The aim is to find, among 8 crystals of space group P3m1, one with an effective electron mass of 0.23 mₑ within 0.01 mₑ. Candidates are calculated one after the other with PBEsol in VASP.

For each candidate, the minimum direct gap from earlier calculations is given in the table.

```
candidate   minimum direct gap (eV)
MgZn2Cd3S6                     1.37
YAl5N6                         2.59
YAl2InN4                       1.31
Sc3In4BN8                      0.45
Al3GaB2N6                      3.54
Be2HgS3                        1.11
ZnCd2S3                        1.14
MgZnAsI                        0.38
```

Since earlier results for crystals of space group P3m1 mostly pair a larger minimum direct gap with a larger effective electron mass, the candidates are chosen accordingly.

A first calculation for MgZnAsI gives 0.16 mₑ.

This is too low, so a crystal with a larger minimum direct gap is next: Be2HgS3, with a minimum direct gap of 1.11 eV. It gives 0.23 mₑ.

The target of 0.23 mₑ is met by Be2HgS3, with 0.23 mₑ. The search took two runs.